### Locating a wanted minimum direct gap among crystals that contain aluminium

One candidate at a time, LDA calculations in CP2K give the minimum direct gap of 9 crystals that contain aluminium, with the aim of reaching 3.263 eV within 0.090 eV. The crystal structures had been relaxed with PBEsol before these calculations. The mean atomic mass of each candidate is already known and is listed below.

| candidate | structure | mean atomic mass (u) |
|---|---|---|
| AlGa3Sb4 | Pmm2 | 90.40 |
| Sc4AlGa3N8 | P3m1 | 33.00 |
| Al2InN3 | P-3m1 | 35.13 |
| Al6Sb5As | Pm | 70.47 |
| AlIn2N3 | Cmc2_1 | 49.77 |
| Al3AsP2 | P3m1 | 36.30 |
| YAl4InN6 | P3m1 | 32.97 |
| AlBAsN | R3m | 31.68 |
| Al2Ga2SiO8 | C2/m | 26.88 |

Since earlier results for crystals that contain aluminium show that those with a higher mean atomic mass mostly have a smaller minimum direct gap, the mean atomic mass of each candidate offered a guide to where its minimum direct gap would lie. The search starts with YAl4InN6, which gives a minimum direct gap of 1.623 eV. The result lies below the target. The next candidate therefore has a lower mean atomic mass: Al2Ga2SiO8, at 26.88 u, which gives 3.285 eV. The crystal therefore meets the condition, and no further candidates need to be checked.